Locating a given formation energy among crystals with the Heusler structure that contain ruthenium

Out of 11 crystals with the Heusler structure that contain ruthenium, the search looks for one with a formation energy of −0.554 eV/atom ± 0.030 eV/atom. Each candidate is calculated in turn with LDA in GPAW 26.7.0.

The mean atomic mass of each candidate is already known and is listed below.

| candidate | mean atomic mass (u) |
|---|---|
| Ru2SiAs | 76 |
| FeRu2Sn | 94 |
| Al2NiRu | 53 |
| Ga2IrRu | 108 |
| TaNbRu2 | 119 |
| Ti2RuMo | 73 |
| TiNbRu2 | 86 |
| NbAlRu2 | 81 |
| LuRu2Sn | 124 |
| RuWMo2 | 119 |
| Ru2SiGe | 76 |

For crystals with the Heusler structure that contain ruthenium, earlier results indicate that mean atomic mass and formation energy mostly rise together. Candidates with a higher mean atomic mass are therefore expected to have a higher formation energy.

For RuWMo2, the first crystal calculated, the formation energy is 0.201 eV/atom.

As the result exceeds the target, the next candidate should have a lower mean atomic mass. Ti2RuMo, with 73 u, yields −0.400 eV/atom.

A straight line through the last two results puts the target at a mean atomic mass of about 61 u. Of the remaining candidates, Al2NiRu comes nearest (53 u) and gives −0.684 eV/atom.

After three runs, the search is complete and has not found the wanted crystal. The interval from 53 u to 73 u is where its mean atomic mass is expected to lie, judging by the results so far and the search rule, yet no remaining candidate falls inside it. The value closest to the aim of −0.554 eV/atom was −0.684 eV/atom, obtained for Al2NiRu.